Task: find the biaxial strain in the (001) plane that gave Ga4InAs5 (Imm2) a mean nearest-neighbour distance of 2.5297 Å, to within 0.0010 Å. The calculations were done with PBE in GPAW. Runs could be carried out only at -1, 0, +1 and +2 %, so the search was restricted to these settings.

At 0 %, the first calculation gave 2.5121 Å. Given a value that was too low, and given that stretching a crystal usually moves its atoms apart, the search moved to +2 %. The calculation returned 2.5301 Å. The value was within the tolerance of the target, which ended the search.